Among 13 crystals that contain aluminium, I look for a reflectance at 589 nm of 22.79 % within 2.00 %. Each candidate is calculated in turn with PBEsol in VASP. From earlier calculations, I have the following values of band gap for the candidates.

| candidate | structure | band gap (eV) |
|---|---|---|
| AlGaTeS2 | Imm2 | 1.9 |
| AlGa3In2Sb3As3 | P1 | 0.0 |
| Li4AlGaRh2 | P-4m2 | 0.0 |
| Mn4Al5Ni | P4/mmm | 0.0 |
| AlGaCu2Se4 | I-4 | 0.5 |
| Al7InAs8 | P-3m1 | 0.0 |
| Al3Fe5 | Cmmm | 0.0 |
| Al2TeS2 | I4_1md | 2.6 |
| Li8Al3GaRh4 | P-43m | 0.0 |
| Al2Mo3 | P4/mbm | 0.0 |
| NaAlAgBS4 | I-4 | 2.2 |
| AlCuTe2 | R3m | 0.0 |
| Al2Ga3InSb3As3 | P1 | 0.0 |

Among crystals that contain aluminium, a larger band gap has mostly gone with a lower reflectance at 589 nm in earlier results, and I rely on this to choose among the candidates. A first calculation for AlGaCu2Se4 yields 33.93 %. The result exceeds the target. I therefore choose NaAlAgBS4, whose band gap is larger at 2.2 eV, and obtain 21.16 %. I therefore take this crystal as the one I was looking for, since its result meets the target within the tolerance. In total I made two runs.